The aim of this part of the work was to locate the biaxial strain in the (100) plane for which the density of Fe2PbAs2H2O10 (C2/m) equals 5.299 g/cm³ within a tolerance of 0.010 g/cm³. The calculations were carried out with PET-OMat-S in UPET 0.3.1. Since runs are possible only at -3, -2, -1 and 0 %, the answer is restricted to these values.

Starting at 0 %, we obtain 5.101 g/cm³. It is known that stretching a crystal usually lowers its density. As the current result was too low, this pointed to -2 % as the next setting, and the run there gave 5.240 g/cm³. Drawing a straight line through the last two points suggests that the target is reached at roughly -2.8 %. At the nearest available setting, -3 %, the calculation yields 5.306 g/cm³. This value lies within the tolerance, so the search was complete after three runs.